# Finding the right pressure for a target maximum zone-centre phonon frequency without LO shift in FeSi (P2_13)

For FeSi (P2_13), I searched for the pressure that sets its maximum zone-centre phonon frequency without LO shift to 484 cm⁻¹, within 1 cm⁻¹, using PBE in GPAW. I could only run the calculations at 0, 2, 4, 6 and 8 GPa, so the answer has to come from those settings.

The first calculation, at 8 GPa, comes out at 490 cm⁻¹.

At the edge of the available range, the first setting gives a value above the target. The search is thus restricted to one side. Setting 6 GPa is tried next and yields 484 cm⁻¹.

This falls within the tolerance, and I stopped there.